### HgSe (zinc blende): biaxial strain in the (111) plane required for a target density

Calculations with PBEsol in CP2K 2026.2 serve to find the biaxial strain in the (111) plane at which the density of HgSe (zinc blende) equals 7.90 g/cm³ within 0.02 g/cm³. No settings other than -2.4, -1.2, 0, +1.2 and +2.4 % were accessible to the calculations.

Starting at -2.4 %, the result is 8.11 g/cm³. It is known that stretching a crystal usually lowers its density. As the current value is too high, the next run uses 0 % and gives 7.90 g/cm³. The result meets the target of 7.90 g/cm³ within the tolerance, so the search stops here.